## Searching crystals of space group P4/mmm that contain platinum for a target maximum atomic spin moment

Among 10 crystals of space group P4/mmm that contain platinum, we want the one whose maximum atomic spin moment lies within 0.01 μB of 3.12 μB. We calculate the maximum atomic spin moment for one candidate at a time with rSCAN, using VASP. Keep in mind that the geometries come from an earlier relaxation with PBEsol.

Earlier calculations give the following values of density of states near the Fermi level for the candidates:

```
candidate	DOS within 0.2 eV of the Fermi level (states/eV per atom)
FeNi6Pt	1.010
FeCuPt2	0.626
GdPtSn2	0.510
Co5Ni2Pt3	0.976
Fe5Ni2Pt3	0.652
FeNiPdPt	0.628
LiFePt2	0.596
Fe3Pt	0.679
FeCoNiPt	0.498
FeNiPt2	0.583
```

In earlier results for crystals of space group P4/mmm that contain platinum, candidates with a higher density of states near the Fermi level mostly showed a smaller maximum atomic spin moment. That trend guides the selection here.

Run 1: FeNiPt2, giving 3.40 μB. That is above the target, so the next candidate should have a higher density of states near the Fermi level: FeCuPt2, whose density of states near the Fermi level is 0.626 states/eV per atom. It gives 3.40 μB. Too high. We move to a crystal with a higher density of states near the Fermi level, namely Fe3Pt (0.679 states/eV per atom), which gives 3.05 μB. According to a straight line through the two most recent results, the target corresponds to a density of states near the Fermi level of about 0.668 states/eV per atom. The candidate closest to this value is Fe5Ni2Pt3, with 0.652 states/eV per atom, and it produces 3.11 μB. That result is within the tolerance, so this crystal is the one sought.